The goal is an electronic permittivity of 4.67 for LiH (rock salt), within 0.01. We vary the biaxial strain in the (001) plane and calculate each setting with PBEsol in VASP. We pick the answer from -2, -1, 0, +1 and +2 %, because those are the only settings we can run.

We begin with -1 %, which gives 4.75. This is too high, and one run does not show which way to go, so we try 0 % next. It gives 4.72. From the last two runs, a linear estimate gives about +1.7 %. The nearest setting we can use is +2 %, and it gives 4.64. The linear estimate from the last two runs points to about +1.2 %, so we run the nearest setting, +1 %, and get 4.68. This meets the target of 4.67 within the tolerance, which ends the search after four runs.